The question considered is which of 9 bismuth-doped crystals reaches a change in volume per atom of 5.3 %, with a tolerance of 0.1 %. The change in volume per atom is computed candidate by candidate, with N12 in VASP.

For reference, the distances to the site's neighbours of the candidates, taken from earlier calculations, are as follows.

| candidate | crystal structure | defect | mean distance to neighbours (Å) |
|---|---|---|---|
| Ca3SiO | Imma | Bi-doped, cell of 40 atoms | 3.37 |
| Cu2ZnSnSe4 | I-42m | Bi-doped, cell of 40 atoms | 2.81 |
| HgTe | zinc blende | Bi-doped, cell of 32 atoms | 3.03 |
| Ge | diamond | Bi-doped, cell of 32 atoms | 2.72 |
| ZrSiO4 | I4_1/amd | Bi-doped, cell of 48 atoms | 2.03 |
| ZnGeAs2 | I-42d | Bi-doped, cell of 32 atoms | 2.74 |
| Cu2HgSnSe4 | I-42m | Bi-doped, cell of 40 atoms | 2.76 |
| Ti2AlN | P6_3/mmc | Bi-doped, cell of 32 atoms | 2.72 |
| Cu | fcc | Bi-doped, cell of 27 atoms | 2.68 |

Among bismuth-doped crystals, a larger distance to the site's neighbours has mostly gone with a smaller change in volume per atom in earlier results, and the search uses this as a guide. For Bi-doped Ti2AlN, the first crystal calculated, the change in volume per atom is 4.0 %. Too low, so the search moves to a smaller distance to the site's neighbours. Bi-doped Cu, with 2.68 Å, gives 5.3 %. This crystal is the one that was sought, and the search ends here.